For Fe3Ni2AgPt6 (C2/m), the biaxial strain in the (010) plane that gives a mean nearest-neighbour distance of 2.6233 Å, within 0.0020 Å, is sought with SevenNet-0 calculations in SevenNet 0.13.0. The search is limited to runs at -2.4, -1.2, 0, +1.2 and +2.4 %.

A first calculation at 0 % yields 2.6450 Å. It is known that stretching a crystal usually moves its atoms apart. With the current value too high, the next setting is -1.2 %, giving 2.6338 Å. The last two runs, joined by a straight line, point to about -2.3 %. -2.4 % is the closest available and gives 2.6238 Å. That meets the target of 2.6233 Å within tolerance. The search stops here, after three runs.

Every run described, listed in order:

| strain (%) | mean nearest-neighbour distance (Å) |
|---|---|
| 0 | 2.6450 |
| -1.2 | 2.6338 |
| -2.4 | 2.6238 |